For WSeS (P-6m2) we set out to find the biaxial strain in the (0001) plane at which its density reaches 8.56 g/cm³, within 0.02 g/cm³, by calculation with PET-MAD-S 1.6+D3(BJ) in UPET. The set of settings we were able to run comprises -2.4, -1.6, -0.8 and 0 % and nothing else.

The first run, at 0 %, gave 8.45 g/cm³. Since stretching a crystal usually lowers its density, and the value found so far was too low, the search shifted to -1.6 %, where the result was 8.67 g/cm³.

A linear estimate from the latest two points places the target at roughly -0.80 %, and the run at the nearest setting, -0.8 %, returned 8.56 g/cm³. The result matches the target of 8.56 g/cm³ within the tolerance, and with three runs made the search was finished.